### Determination of the pressure that gives AlNi2Ag (F-43m) a prescribed volume per atom

This entry determines the pressure at which AlNi2Ag (F-43m) attains a volume per atom of 11.915 Å³, within a tolerance of 0.040 Å³. The calculations use PBEsol and were run in VASP 6.6.1. Calculations can be performed only at the following settings: 0, 3, 6 and 12 GPa.

A first calculation at 0 GPa yields 12.665 Å³. At this stage the result is too high. It is known that pressure lowers the volume per atom, and the search therefore moves to 6 GPa, where the value is 12.251 Å³. According to a straight line through the last two points, the target lies at about 10.9 GPa. Of the available settings, 12 GPa is nearest. It yields 11.904 Å³. The deviation from the target is within the tolerance, and the search ends here.